The aim is to find the biaxial strain in the (001) plane that brings the mean nearest-neighbour distance of Mg3FeSi2O8 (Pmc2_1) to 1.7476 Å within 0.0008 Å, using r2SCAN calculations performed in VASP. The available runs are restricted to the settings -1, 0, +1 and +2 %.

At 0 %, the first run yields 1.7538 Å.

The last value was too high. Because stretching a crystal usually moves its atoms apart, the search continued at -1 %, where the value is 1.7480 Å. With this result the target of 1.7476 Å is met within the tolerance, and the search ends.